At what pressure does the minimum optical phonon frequency of TaP (NiAs type) reach 95.3 cm⁻¹, to within 1.0 cm⁻¹? We answer this with calculations using MACE-MPA-0 in MACE. The calculations can be carried out only at the following settings: 0, 2.5, 5 and 7.5 GPa.

Starting at 0 GPa, the result is 92.6 cm⁻¹.

With the first run made at a limit of the range and its value too low, settings on only one side are left for consideration. 2.5 GPa is selected next. The result is 98.4 cm⁻¹. No available setting meets the tolerance. The target, 95.3 cm⁻¹, falls between the results at the neighbouring settings 0 GPa and 2.5 GPa, and the nearer of them is 0 GPa, giving 92.6 cm⁻¹. Interpolating linearly between the two, we would reach the target at roughly 1.2 GPa.